This search looks for the pressure that brings the volume per atom of TaNbO4 (Cmmm) to 11.172 Å³ within 0.020 Å³. All runs use LDA in VASP. At present, the calculations can be carried out at 0, 4, 8 and 12 GPa only.

At 0 GPa, the first result is 11.634 Å³.

At present the value is too high. Physics tells us that pressure lowers the volume per atom, so 8 GPa comes next. Its result is 11.318 Å³.

From the last two runs, a straight line puts the target at about 11.7 GPa. Closest to that is 12 GPa, with a result of 11.176 Å³.

The search is complete after three runs, since the value meets the tolerance.